PBE calculations in VASP 6.6.1 are used to find the thickness of a film with (100) faces at which PtIr (C2/m) has a density of states near the Fermi level of 1.431 states/eV per atom, to within 0.020 states/eV per atom. The available settings are 4.5, 9, 13.5 and 18 Å, and no runs can be made at other values.

Run 1 at 4.5 Å yields 1.685 states/eV per atom. With the first run at one end of the range and its value too high, there is only one direction left to search. 13.5 Å comes next and yields 1.424 states/eV per atom. This meets the target within the tolerance, and no further runs are needed.